**The formation energy of crystals of 5 elements and the search for a target value**

We look among 12 crystals of 5 elements for a formation energy of -0.91 eV/atom within 0.09 eV/atom, calculating one candidate after another with PBEsol in VASP 6.6.1. Earlier calculations give the mean nearest-neighbour distance of each candidate:

| candidate | mean nearest-neighbour distance (Å) |
|---|---|
| YSc3AlInAs6 (Pmm2) | 2.7200 |
| Ga2In6Te6SeS (P1) | 2.8793 |
| AlGaIn2Sb3As (Pmm2) | 2.6281 |
| ZrTiSnPbO6 (R3m) | 2.0342 |
| ZnCu2SnSeS3 (C2) | 2.3131 |
| Sr3LaTaAl3O12 (Amm2) | 2.0435 |
| Rb2PbSeSO6 (R-3m) | 1.9612 |
| Mg3ZnSi2Sn2O12 (P1) | 1.8360 |
| Sr5CaGeSnO2 (Amm2) | 2.6566 |
| TaNbVC2N (Pm) | 2.0689 |
| NaLiTaNbS6 (R3) | 2.3832 |
| Ba2ZrHfAg4O8 (P-1) | 2.1018 |

Guide: for crystals of 5 elements, earlier results show a higher formation energy mostly where the mean nearest-neighbour distance is larger.

1. Start with ZrTiSnPbO6: -2.47 eV/atom.
2. Below the target, so a larger mean nearest-neighbour distance is needed: AlGaIn2Sb3As, at 2.6281 Å, gives -0.10 eV/atom.
3. Linear estimate from the last two results: mean nearest-neighbour distance about 2.4251 Å. Closest remaining: NaLiTaNbS6 at 2.3832 Å, result -0.94 eV/atom.

This matches -0.91 eV/atom within the tolerance, so this crystal is the one looked for.